Task: set the share of Br replaced by Cl so that the lattice parameter a of CrBrO (single layer) is 3.1702 Å, within 0.0040 Å. Method: PBEsol. Program: the unnamed code. Only the settings 0, 25, 50, 75 and 100 % can be computed.

Start at 100 %. The run gives 3.1604 Å. Run 1 was at an end of the available range. The value was too low. The search continues on the one remaining side. Setting 50 % gives 3.2027 Å. The results at 50 % and 100 % bracket the target. So 75 % is next. Result: 3.1814 Å. Settings 75 % and 100 % are neighbours. Their results bracket 3.1702 Å, but neither lies within the tolerance. No setting in between is available. Best result: 100 %, with 3.1604 Å. Estimate from a straight line: about 88 %.